The aim is to establish, by PBEsol calculations in VASP 6.6.1, the strain along [001] under uniaxial stress at which the density of ScPt3 (Cu3Au type) equals 16.772 g/cm³ to within 0.010 g/cm³. For this study, calculations are possible at 0, +1.5, +3 and +4.5 % and at no other setting.

A first calculation at 0 % yields 16.940 g/cm³.

Because stretching a crystal usually lowers its density, a value that is too high points towards +3 %. That setting is run next and yields 16.767 g/cm³. The result is within tolerance of the target of 16.772 g/cm³, and the search closes here.